Using r2SCAN in the unnamed code, we calculate the ionisation energy of 14 films that contain tellurium one at a time until we find one at 5.45 eV, within 0.06 eV. Below are the values of band gap for all candidates, as obtained in earlier calculations.

| candidate | crystal structure | film | band gap (eV) |
|---|---|---|---|
| Zn2CdTe3(100) | I-4m2 | 8.8 Å | 2.06 |
| MgAg2GeTe4(100) | I-42m | 15.8 Å | 0.40 |
| Cd4TeS3(11-20) | R-3m | 7.8 Å | 0.62 |
| Hg5Te2S3(11-20) | R3m | 4.4 Å | 1.63 |
| CdPb4Te5(110) | I4/m | 14.2 Å | 0.92 |
| Cu2GeTeS2(100) | Imm2 | 3.9 Å | 0.67 |
| MgZn2Hg2Te5(100) | I-4m2 | 6.7 Å | 1.18 |
| MgZn4Te5(11-20) | R3m | 6.5 Å | 2.05 |
| GaIn3Te4(100) | I-42m | 4.1 Å | 0.87 |
| Zn5Te3S2(11-20) | R3m | 8.2 Å | 2.30 |
| Sc6TeO12(10-11) | R-3 | 11.8 Å | 3.51 |
| Sc2Ge2Te4Se(010) | Cm | 5.8 Å | 1.61 |
| Pb2TeSe(001) | C2/m | 7.3 Å | 0.49 |
| Cs2TeCl6(111) | Fm-3m | 12.1 Å | 2.97 |

We let earlier results guide the search. For films that contain tellurium, those with a larger band gap have mostly shown a higher ionisation energy. The search begins with GaIn3Te4(100), with an ionisation energy of 5.18 eV. This falls short of the target. A candidate with a larger band gap is needed, and MgZn2Hg2Te5(100), with a band gap of 1.18 eV, gives 5.15 eV. The result for MgZn2Hg2Te5(100) moved away from the target, against the rule of thumb, so the band gap is not all that counts. Since the value is too low, we picked Hg5Te2S3(11-20), which has a larger band gap of 1.63 eV. The result is 5.45 eV. This crystal meets the target within the tolerance, so no further candidates were needed after three runs.